### Value of the strain along [100] under uniaxial stress for a chosen volume per atom in CsRbIBr (P4/mmm)

Which strain along [100] under uniaxial stress gives CsRbIBr (P4/mmm) a volume per atom of 50.05 Å³, within 0.03 Å³? Runs with optB88-vdW in CP2K 2026.2 settle the question. Calculations are available only at the following settings: -3, -2, -1 and 0 %.

The search begins at 0 %, with a result of 50.13 Å³. Because stretching a crystal usually gives it more volume and the value so far is too high, -2 % is the setting to try next. It gives 49.77 Å³. Between -2 % and 0 % the target is crossed, so -1 % is tried next, with a result of 50.05 Å³. The value falls inside the tolerance around the target, 50.05 Å³, and the search ends.